Finding a crystal with a chosen mean nearest-neighbour distance among crystals that contain selenium

We look for a crystal with a mean nearest-neighbour distance of 2.477 Å, give or take 0.010 Å, among 10 crystals that contain selenium. The calculations use r2SCAN+D4 in the unnamed code and are done for one candidate at a time. The following table gives the known mean atomic mass of each candidate.

```
candidate           mean atomic mass (u)
Cu3AsSe4 (P-43m)                      73
AlGa2Tl3TeSe5 (Cm)                   109
Ga2In2Se3S (P3m1)                     80
AlGaTeSe (P3m1)                       76
InSe (C2/m)                           97
Cu2Se (Pn-3m)                         69
Mg2Zn3SeS4 (I-4m2)                    45
In2SeS (R3m)                          85
Cu3AsSe3S (R3m)                       67
Ag2Bi2SeS3 (R-3m)                    101
```

We can be guided by a trend seen before in crystals that contain selenium: those with a higher mean atomic mass mostly have a larger mean nearest-neighbour distance.

1. For the first candidate, Cu3AsSe4, we obtain a mean nearest-neighbour distance of 2.383 Å.
2. Too low. We therefore choose In2SeS, whose mean atomic mass is higher (85 u), and find 2.585 Å.
3. The linear estimate from the last two results is a mean atomic mass of about 79 u. We take Ga2In2Se3S, whose mean atomic mass of 80 u is nearest, and obtain 2.526 Å.
4. From a straight line through the last two results we estimate a mean atomic mass of 76 u. The nearest candidate left is AlGaTeSe, with 76 u, giving 2.522 Å.

Let us take stock. The rule behind the search, applied to the results we have, says the wanted crystal should have a mean atomic mass from 73 u to 76 u. Checking the untried candidates shows that none has a value there. The search therefore finishes without a match, and the closest result is still AlGaTeSe's, at 2.522 Å.